# Biaxial strain in the (0001) plane needed to reach a target mean nearest-neighbour distance for Li2ZrN2 (P-3m1)

Using Quantum ESPRESSO 7.5 with PBEsol, we look for the biaxial strain in the (0001) plane at which the mean nearest-neighbour distance of Li2ZrN2 (P-3m1) comes to 2.131 Å, to within 0.003 Å. Runs are possible only at -1.6, -0.8, 0, +0.8 and +1.6 %.

First run: +0.8 %, giving 2.118 Å. Next is +1.6 %, chosen because stretching a crystal usually moves its atoms apart and the value so far is too low. It gives 2.131 Å. The target of 2.131 Å is met within the tolerance, and the search is complete after two runs.